Target: a density of 6.538 g/cm³ for Sb10Te3 (R-3m), within 0.020 g/cm³, set by biaxial strain in the (0001) plane. Runs use PBEsol in VASP 6.6.1. The accessible settings are limited to -3, -1.5, 0, +1.5 and +3 %.

The first run, at 0 %, gives 6.712 g/cm³.

So far the value is too high, and stretching a crystal usually lowers its density. This points to +1.5 %, which gives 6.622 g/cm³.

By a straight line through the last two results, the target lies at about +2.9 %. Run at the nearest setting, +3 %: 6.534 g/cm³.

The result is within the tolerance, so the search stops here, after three runs.

The runs are given below in the sequence in which they were performed.

| strain (%) | density (g/cm³) |
|---|---|
| 0 | 6.712 |
| 1.5 | 6.622 |
| 3 | 6.534 |